We want to find the biaxial strain in the (10-10) plane at which ZnS (P6_3mc) has a minimum direct gap of 2.18 eV, to within 0.01 eV. The calculations are done with PBE+D4 in VASP. The crystal structures had been relaxed with PBEsol before these calculations. In this protocol, the allowed settings are fixed to -0.8, 0, +0.8 and +1.6 %. Intermediate settings cannot be run.

We start at 0 % and obtain 2.27 eV.

This is too high, and one point alone does not tell us which way to move. The second run, at -0.8 %, gives 2.30 eV.

The last step took us further from the target. Going to the other side, at +0.8 %, gives 2.18 eV.

The result is within the tolerance, which completes the search. In total we made three runs.